The question to be answered is which of 11 crystals that contain aluminium has a transverse speed of sound of 2.66 km/s, within 0.05 km/s. The transverse speed of sound is calculated for one candidate at a time with PBE in GPAW 26.7.0.

The search is guided by the mean atomic mass, which is known for each candidate and given in the table below.

| candidate | structure | mean atomic mass (u) |
|---|---|---|
| Al3AsP2 | Imm2 | 36.3 |
| AlNi | CsCl type | 42.8 |
| AlIn2SbP2 | I-4m2 | 73.4 |
| Al2InSbAs2 | I-4m2 | 73.4 |
| TaNbAl2Fe4 | R-3m | 68.9 |
| AlInF6 | R-3 | 32.0 |
| AlGaInAs3 | Imm2 | 72.7 |
| Ti2AlGa | Pmmm | 48.1 |
| AlInSbP | P3m1 | 73.6 |
| Al4SbP3 | Amm2 | 40.3 |
| Al3Cu | Cu3Au type | 36.1 |

Earlier results for crystals that contain aluminium show a tendency for a higher mean atomic mass to go with a lower transverse speed of sound, and this tendency guides the search.

1. The first candidate is Al3Cu, and its transverse speed of sound is found to be 2.98 km/s.
2. Since the result exceeds the target, the next candidate should have a higher mean atomic mass. Ti2AlGa is chosen (48.1 u), and 3.71 km/s is obtained.
3. The outcome for Ti2AlGa moves away from the target, so the mean atomic mass is seen to be an imperfect guide. The search is continued with the remaining candidates. A value above the target calls for a crystal with a higher mean atomic mass. The choice falls on AlInSbP (73.6 u), which yields 2.53 km/s.
4. The linear estimate from the last two results is a mean atomic mass of about 70.8 u. Since TaNbAl2Fe4, at 68.9 u, is the closest candidate remaining, it is calculated next, giving 3.90 km/s.
5. As the result is too high, Al2InSbAs2 is taken next, its mean atomic mass of 73.4 u being higher. The calculation gives 2.65 km/s.

Since the target of 2.66 km/s is met within the tolerance, this crystal is taken as the answer.